Which of 13 crystals of three elements has a band gap of 1.7 eV, within 0.2 eV? I worked through them one at a time with GLLB-SC calculations in GPAW. All geometries had been relaxed with PBEsol before I ran these calculations. These are the candidates and their mean atomic mass, which I already had.

```
candidate  structure  mean atomic mass (u)
V2ZnO6          C2/m                    29
MgZnS2          P3m1                    38
Cd4SiS6           Cc                    61
HfSnO4         P-4m2                    60
Si3Ge3Sn2         Cm                    67
CaZn3S4         P3m1                    46
Sr3SbN         Pm-3m                    80
Si5Ge6Sn          Cm                    58
CsRb3Se6          Cm                    86
GaAl3As4          Cm                    56
Ge2SiN4         Imma                    33
Ga2SnO4         Ama2                    46
Na2PtH6        Fm-3m                    27
```

I chose the next candidate using a trend from earlier results: for crystals of three elements, a higher mean atomic mass mostly means a smaller band gap. The first run, on GaAl3As4, gives 2.3 eV. With the value too high, the next candidate is Cd4SiS6, with a higher mean atomic mass (61 u). It yields 3.0 eV. That result for Cd4SiS6 goes against the trend, so the mean atomic mass alone doesn't decide it. I continued from this point. Since the value is too high, the next choice is Sr3SbN, whose mean atomic mass is higher at 80 u. The result is 1.6 eV. This is the one, and the search ends here.